### Tuning the density of MgZnO2 (P-4m2) by means of the biaxial strain in the (100) plane

Target: a density of 3.944 g/cm³ for MgZnO2 (P-4m2), within 0.009 g/cm³. The setting varied is biaxial strain in the (100) plane, and each run is carried out with RPBE in Quantum ESPRESSO 7.5. The workflow supports runs at the following settings only: -1.2, 0, +1.2 and +2.4 %.

We start at -1.2 %, which gives 4.063 g/cm³. Because stretching a crystal usually lowers its density and the current value is too high, the workflow selects 0 % as the next setting. It returns 4.005 g/cm³. A linear estimate from the last two results puts the target at roughly +1.3 %, so the next run is at +1.2 %. It gives 3.945 g/cm³. This lies within the tolerance, so the search ends.

A complete list of the runs, in chronological order, is given below.

| strain (%) | density (g/cm³) |
|---|---|
| -1.2 | 4.063 |
| 0 | 4.005 |
| 1.2 | 3.945 |